# Search among crystals that contain gallium for a target density

Among 13 crystals that contain gallium, I searched for one with a density within 0.2 g/cm³ of 4.6 g/cm³, calculating the candidates one at a time with PBEsol in GPAW. The table below gives the known mean atomic mass of every candidate.

```
candidate       structure  mean atomic mass (u)
Hf4ZnAl2Ga4Ag         P-1                101.67
Ga2SbAs             P-6m2                 84.03
Al2GaInSb4           Pmm2                 90.69
GaSb                 Cmcm                 95.74
Ga2InAu2         P6_3/mmc                129.64
Al2GaAg3S6           P31m                 53.30
Ga3AsP2              C222                 57.67
Zn3Ga2Pt3            Pmm2                115.10
GaInTeSe         P4_2/mcm                 97.78
Ga3InTe4            I-42m                104.30
Zr5GaSn3         P6_3/mcm                 98.00
AlGa3In2Sb2As4         C2                 84.08
AlGa2Sb3               Cc                 88.62
```

Among crystals that contain gallium, earlier results show that those with a higher mean atomic mass mostly have a higher density. I used this to guide the choice.

For the first candidate, Ga2SbAs, the density is 6.6 g/cm³. Since the result is too high, the next candidate has a lower mean atomic mass. I chose Ga3AsP2 (57.67 u), which gives 4.5 g/cm³. So this is the crystal that the search was meant to find, reached after two runs.